The question is at which share of Si replaced by Ge the volume per atom of Si3N4 (P6_3/m) reaches 10.550 Å³, within 0.100 Å³. This can be answered with calculations using SevenNet-l3i5 in SevenNet 0.13.0. Of all the settings one might want, only 0, 33.3, 50, 83.3 and 100 % can actually be computed.

Starting at 83.3 %, the calculation gives 12.331 Å³. The value is above the target. With only one point the direction is unknown, so I tried 33.3 % next, which gives 11.270 Å³. The direction was right, but the step was too short. At 0 % the result is 10.614 Å³. That falls within the tolerance around the target, which ends the search.